# Screening point defects in crystals that contain silicon for a given substitution energy

Which of 12 point defects in crystals that contain silicon has a substitution energy of 1.80 eV, within 0.10 eV? The substitution energy is calculated for one candidate at a time, with MACE-MPA-0 in MACE. The following table shows the change in volume per atom for each candidate, taken from earlier calculations.

```
candidate	crystal structure	defect	change in volume (%)
SiGe5	C2/m	Ga-doped, cell of 24 atoms	0.14
Si14GeSn	P-42m	Ga-doped, cell of 32 atoms	0.77
TiSi	Cmmm	Sc-doped, cell of 32 atoms	0.94
MoSi3C4	P3m1	N-doped, cell of 32 atoms	-1.03
ZnAg2SiS4	Pc	Sb-doped, cell of 32 atoms	2.13
Ti6AlSiC4	P-6m2	O-doped, cell of 48 atoms	-0.28
La2AuPt3Si4	C2	Ge-doped, cell of 30 atoms	0.54
ZnCdSiO4	I2_12_12_1	Al-doped, cell of 28 atoms	0.45
TaSi2	P6_422	Zr-doped, cell of 27 atoms	1.21
SiGeO4	P-42_1m	Sb-doped, cell of 24 atoms	5.18
MgSiO3	Pnma	As-doped, cell of 40 atoms	7.55
HfSi4C5	I-4	B-doped, cell of 40 atoms	0.54
```

For point defects in crystals that contain silicon, earlier results link a larger change in volume per atom with a higher substitution energy in most cases. The choice of the next candidate followed this rule.

The search begins with Al-doped ZnCdSiO4, which gives 1.50 eV. This falls short of the target. Ga-doped Si14GeSn is chosen next, since its change in volume per atom of 0.77 % is larger. The result is 0.29 eV. Contrary to the rule of thumb, Ga-doped Si14GeSn gives a result further from the target. The change in volume per atom does not account for everything. The search continues. With the value below the target, the search moved to Sb-doped ZnAg2SiS4, a crystal with a larger change in volume per atom (2.13 %), which gives 1.79 eV. This crystal is the one sought. The search needed three runs in total.